**Choice of strain along [100] under uniaxial stress for a target transverse strain in SnPb2SeS2 (Imm2)**

The strain along [100] under uniaxial stress at which the transverse strain of SnPb2SeS2 (Imm2) equals -0.4 %, to within 0.1 %, is found by calculations in CP2K 2026.2 with LDA. The set of settings for which results can be obtained is limited to -2, -1, +1 and +2 %.

Starting at -2 % gives 0.6 %. With the value too high, the next setting is chosen on the side indicated by physics: a crystal that is stretched in one direction usually shrinks across it. This gives -1 %, with the result 0.3 %. From the last two runs, a straight line puts the target near +1.3 %. Taking the closest setting, +1 %, gives -0.3 %. The result lies within the tolerance, and the search stops here, after three runs.